## Biaxial strain in the (111) plane and the mean nearest-neighbour distance of LaAlO3 (cubic perovskite)

At which biaxial strain in the (111) plane does the mean nearest-neighbour distance of LaAlO3 (cubic perovskite) come to 2.016 Å, within 0.002 Å? The question is addressed by calculations with PBEsol, carried out in VASP. Because the runs were restricted to -2, -1, 0, +1 and +2 %, intermediate settings are not considered here.

For the first run, at +2 %, the value obtained is 2.058 Å. Given that stretching a crystal usually moves its atoms apart, and that the present value is too high, the setting 0 % follows. Its result is 2.042 Å.

Although the last step went the right way, it fell short, so the next run is made further on at −1 %. It yields 2.029 Å. A straight line through the last two runs reaches the target at about −2.0 %. The nearest available setting is −2 %, which gives 2.016 Å. This lies within the tolerance, and the search ends.